What we set out to find was the thickness of a film with (0001) faces that brought the minimum direct gap of SiO2 (P3_221) to 3.765 eV within 0.009 eV, using PBEsol calculations in VASP. Only the settings 7.3, 9.1, 10.9 and 12.7 Å are admissible for the calculations.

We opened with a run at 7.3 Å. It returned 3.609 eV. That first run, at the outermost setting, gave a value that was too low. Nothing lay past it, so we went the other way to 10.9 Å, and the result was 3.764 eV. That was within the tolerance, so we stopped there.